## Search over biaxial strain in the (100) plane for a target mean nearest-neighbour distance of GaAl3N4 (I-42m)

Calculations with PBEsol in VASP are used to find the biaxial strain in the (100) plane at which the mean nearest-neighbour distance of GaAl3N4 (I-42m) comes to 1.8721 Å, within 0.0010 Å. The runs are limited to -4.5, -3, -1.5 and 0 %, and no other settings can be calculated.

A first run was made at 0 %, giving 1.8999 Å.

The value obtained so far is too high. Since stretching a crystal usually moves its atoms apart, the next run is made with -1.5 %, which gives 1.8910 Å.

According to a straight line through the last two points, the target lies at about -4.7 %. A run at the nearest setting, -4.5 %, yielded 1.8727 Å.

The tolerance is met, so the search is ended here.